At what pressure does the density of Hg2TeSe (R3m) come to 8.03 g/cm³, within a tolerance of 0.05 g/cm³? Calculations with PBEsol in VASP are used to find out. Calculations for this entry are available only at 0, 1.5, 3 and 6 GPa.

The search begins at 0 GPa, where the result is 7.94 g/cm³. So far the result is too low. It is known that pressure raises the density, so 3 GPa is the natural next step, and it gives 8.40 g/cm³. The target lies between the results at 0 GPa and 3 GPa, so the next run is at 1.5 GPa, between the two, and gives 8.18 g/cm³. This search does not end in a match. The results for the neighbouring settings 0 GPa and 1.5 GPa lie on either side of the target of 8.03 g/cm³, each outside the tolerance. The nearer is 0 GPa at 7.94 g/cm³. By linear interpolation, the target corresponds to about 0.6 GPa.